We want to find the pressure at which Sn2SeS3 (Cm) has a density of 5.4 g/cm³, allowing a tolerance of 0.1 g/cm³. The calculations use r2SCAN+rVV10 in VASP. The available settings for this search are 0, 1.5, 3 and 6 GPa, so the answer has to be taken from these alone.

A first calculation at 0 GPa gives a value of 4.8 g/cm³. Because pressure raises the density, a result that is too low tells us which side of the range to try next. We therefore choose 3 GPa and obtain 5.2 g/cm³. Going further in the same direction, to 6 GPa, gives 5.4 g/cm³. This is within the tolerance, and the search ends with three runs in total.